The task: find the strain along [111] under uniaxial stress that gives GePb (zinc blende) a uniaxial stress of 0.560 GPa, within 0.070 GPa. We calculate with PET-OMAD-S in UPET 0.3.1. We can run the calculation only at -1.6, -0.8, +0.8 and +1.6 %.

We begin with -0.8 %. This gives -0.394 GPa.

Our current result is too low. Because more stretching needs more tensile stress, we choose +1.6 % next. That run gives 0.582 GPa.

That is close enough to 0.560 GPa, and we stop here after two runs.